In this exercise we search among 11 crystals of space group P4/mmm for one whose shear modulus is 51.4 GPa within 3.0 GPa. Each candidate is calculated in turn with SevenNet-0 in SevenNet 0.13.0. We start from what earlier calculations have already established, namely the mean nearest-neighbour distance of each candidate, given in the table that follows.

| candidate | mean nearest-neighbour distance (Å) |
|---|---|
| Y3InPN3 | 2.50 |
| Ba2ZrSnO6 | 2.27 |
| In2TeSe | 3.06 |
| Al2RhRu | 2.58 |
| ZnAlFe2Co4 | 2.48 |
| TaNb2VN4 | 2.15 |
| BaCaHf2O6 | 2.23 |
| TaAlCo2 | 2.56 |
| LuAl2BiO6 | 2.02 |
| ZnFeCo2 | 2.47 |
| InAg2Au | 2.97 |

Earlier results for crystals of space group P4/mmm show that mean nearest-neighbour distance and shear modulus mostly move in opposite directions, so that a larger mean nearest-neighbour distance tends to go with a smaller value of shear modulus. We use this to guide the choice among the candidates. The first candidate is Y3InPN3, and its shear modulus comes out as 65.7 GPa. Since the result is too high, we choose Al2RhRu, whose mean nearest-neighbour distance of 2.58 Å is larger. The calculation gives 57.5 GPa. We are above the target and therefore move to a larger mean nearest-neighbour distance. For InAg2Au, at 2.97 Å, we find 9.7 GPa. Having completed three runs, we can state the outcome of the exercise. The rule of the search, read against the results obtained, requires a mean nearest-neighbour distance between 2.58 Å and 2.97 Å if the crystal is to reach 51.4 GPa. Since none of the remaining candidates has a mean nearest-neighbour distance in that range, the search stops here without a match, the nearest result being 57.5 GPa for Al2RhRu.